# Exciton binding energy across crystals of three elements: locating a target value

The search covers 12 crystals of three elements, looking for an exciton binding energy of 0.503 eV with a tolerance of 0.040 eV. Each candidate is calculated separately with HSE06+BSE in VASP 6.6.1. Structural relaxation preceded these calculations and used r2SCAN.

Earlier calculations give the refractive index at 589 nm with excitons of each candidate, listed in the table below.

```
candidate         structure  refractive index at 589 nm, with excitons
AgBO2                 I-42d                                       2.10
CaMoO4               I4_1/a                                       2.07
CaPbF4               P4/mmm                                       1.82
Zr3HfO8                C222                                       2.06
MgHfO3                  R3c                                       2.05
RbZnF3     cubic perovskite                                       1.55
AlBN2                Pmc2_1                                       2.21
BaSO4                  Cmcm                                       1.68
Ca2Nb2O7               C2/m                                       1.98
Mg3Zn2O5               Immm                                       1.90
YVO4               I4_1/amd                                       2.07
LiTaO3     cubic perovskite                                       2.29
```

The choice is guided by earlier results for crystals of three elements: in these, a higher refractive index at 589 nm with excitons mostly comes with a smaller exciton binding energy.

1. The first candidate is Ca2Nb2O7, with an exciton binding energy of 1.585 eV.
2. A value that is too high calls for a higher refractive index at 589 nm with excitons, so LiTaO3, whose refractive index at 589 nm with excitons is 2.29, is calculated next, giving 0.402 eV.
3. Joining the last two points by a straight line gives about 2.26 as the refractive index at 589 nm with excitons for the target. Among those left, AlBN2 at 2.21 is nearest, with a result of 0.388 eV.
4. AlBN2 does not follow the rule of thumb, since its result lies further from the target. Factors besides the refractive index at 589 nm with excitons play a part, and the search continues. A value that is too low calls for a lower refractive index at 589 nm with excitons, so AgBO2, whose refractive index at 589 nm with excitons is 2.10, is calculated next, giving 0.469 eV.

This is the crystal sought, and the search ends.